## Setting the mean nearest-neighbour distance of GaAlN2 (P3m1) by varying the biaxial strain in the (0001) plane

In this section I look for the biaxial strain in the (0001) plane that brings the mean nearest-neighbour distance of GaAlN2 (P3m1) to 1.924 Å, within 0.001 Å, with calculations done in SevenNet 0.13.0 at the SevenNet-0 level. Only the settings -3, -2, -1 and 0 % were available for the runs.

A first run was made at -2 % and gave 1.906 Å. It is known that stretching a crystal usually moves its atoms apart. As the current value was too low, this pointed towards 0 %, and that run returned 1.924 Å. Since this result lies within the tolerance, the search was complete after two runs.